Which of 12 crystals of two elements has a density of 3.8 g/cm³, within 0.2 g/cm³? Candidates are calculated one after another with revPBE+D3(BJ), run in CP2K 2026.2. Each candidate's mean atomic mass is known from the start. The values are as follows.

\begin{tabular}{lr}
\hline
candidate & mean atomic mass (u) \\
\hline
GaTe (P6\_3/mmc) & 98.66 \\
SrCa (P4/mmm) & 63.85 \\
AlAs (zinc blende) & 50.95 \\
ZnF2 (Pbcn) & 34.46 \\
AlSb (wurtzite) & 74.37 \\
ZnAg (CsCl type) & 86.62 \\
CdS (zinc blende) & 72.23 \\
LiCl (rock salt) & 21.20 \\
Bi2Se3 (R-3m) & 130.97 \\
LaAs (rock salt) & 106.92 \\
GaAs (zinc blende) & 72.32 \\
AlN (zinc blende) & 20.49 \\
\hline
\end{tabular}

Earlier results for crystals of two elements show that those with a higher mean atomic mass mostly have a higher density. This was used to guide the choice.

First candidate: GaAs. Result: 5.3 g/cm³.

The value lies above the target. A lower mean atomic mass is therefore sought, and AlAs, at 50.95 u, gives 3.8 g/cm³.

The search is complete after two runs: AlAs gives 3.8 g/cm³.